# Search over share of S replaced by Se for a wanted transverse speed of sound in YS (rock salt)

Which share of S replaced by Se brings the transverse speed of sound of YS (rock salt) to 2.46 km/s within 0.03 km/s? PET-OMAD-S runs in UPET decide it. The settings are limited to 0, 25, 50 and 75 %.

Run 1, at 25 %, gives 2.60 km/s.

Too high, and the direction is not yet known, so a second run at 50 %: 2.47 km/s.

The target of 2.46 km/s is met within tolerance, so the search stops here.